The task is to find which of 10 crystals of space group R3 has a minimum direct gap of 4.912 eV, to within 0.200 eV. We work through the candidates one by one. The calculations use revTPSS in VASP. The relaxation of the structures was done beforehand, with PBEsol. The following table lists the mean atomic mass of the candidates, which is already known.

| candidate | mean atomic mass (u) |
|---|---|
| AlGa3O6 | 33.2 |
| NaNb2CuO6 | 36.8 |
| Li2BiAsO6 | 39.4 |
| AlGa2InS6 | 47.4 |
| Al3GaO6 | 24.7 |
| Li2TaNbO6 | 38.4 |
| YScAl2O6 | 28.4 |
| Li2BiSbO6 | 44.1 |
| Ge3Sn3N8 | 49.0 |
| Li2BiPO6 | 35.0 |

Among crystals of space group R3, a higher mean atomic mass mostly goes with a smaller minimum direct gap. This is known from earlier results. It guided my choice.

For Li2BiAsO6, the first candidate, we get 1.939 eV. The result is below the target. The next candidate should have a lower mean atomic mass. We choose Al3GaO6, at 24.7 u. It gives 5.051 eV. It meets the target within the tolerance. The search needed two runs to find this crystal.